Searching crystals of space group Cmmm for a target volume per atom

Calculations with PET-MAD-S 1.6 in UPET 0.3.1 are run on one candidate at a time to find which of 9 crystals of space group Cmmm has a volume per atom of 23.19 Å³, within 0.50 Å³. The following table lists the candidates together with their mean atomic masses, which were available beforehand.

```
candidate  mean atomic mass (u)
NbAsF                     62.28
NbPF                      47.63
NbPSe4                    73.29
Si3GeO8                   23.74
LiInF4                    32.96
CsPbCl2F                  86.00
TiTa3C4                   79.85
AgBiF4                    65.47
NbNF                      41.97
```

Among crystals of space group Cmmm, earlier results indicate that a higher mean atomic mass mostly goes with a larger volume per atom, so the search was steered by the mean atomic mass of each candidate.

1. The first candidate is CsPbCl2F, which gives 31.18 Å³.
2. Since the value lies above the target, the search moves to a lower mean atomic mass and takes NbAsF (62.28 u), which yields 17.18 Å³.
3. Drawing a straight line through the two most recent results places the target near a mean atomic mass of 72.46 u. The nearest remaining candidate is NbPSe4 (73.29 u), which yields 23.13 Å³.

This crystal is therefore the one the search was looking for, found after three runs.